We looked for a crystal with a bulk modulus of 154.4 GPa, within 4.0 GPa, among 14 crystals of space group Cm that contain phosphorus. Each candidate was calculated in turn with PET-MAD-S 1.6 in UPET 0.3.1. Previous calculations supplied the formation energy of all candidates, which are set out in the following table.

<table>
<tr><th>candidate</th><th>formation energy (eV/atom)</th></tr>
<tr><td>In3SbAsP</td><td>-0.31</td></tr>
<tr><td>Ga6SbAs3PN</td><td>-0.28</td></tr>
<tr><td>Al3In2Sb2P3</td><td>-0.38</td></tr>
<tr><td>WMoAsP3</td><td>-0.40</td></tr>
<tr><td>TaNb3As2P2</td><td>-0.92</td></tr>
<tr><td>WMoP3N</td><td>-0.28</td></tr>
<tr><td>Sc3GaP4</td><td>-0.95</td></tr>
<tr><td>Al3GaBi2SbP</td><td>-0.18</td></tr>
<tr><td>Al6Sb3As2P</td><td>-0.40</td></tr>
<tr><td>Al2GaPN2</td><td>-0.88</td></tr>
<tr><td>In6Sb3As2P</td><td>-0.28</td></tr>
<tr><td>B6AsP5</td><td>-0.42</td></tr>
<tr><td>Ga2In2Sb2AsP</td><td>-0.24</td></tr>
<tr><td>Al5GaSbAs3P2</td><td>-0.52</td></tr>
</table>

The selection was guided by earlier results for crystals of space group Cm that contain phosphorus, in which the bulk modulus was mostly lower where the formation energy was higher.

1. The search began with In3SbAsP, which gave 53.7 GPa.
2. The result fell short of the target, and a candidate with a lower formation energy was chosen, Al2GaPN2 at -0.88 eV/atom. This gave 152.0 GPa.

It was thus the crystal that had been looked for, with a result matching the target of 154.4 GPa.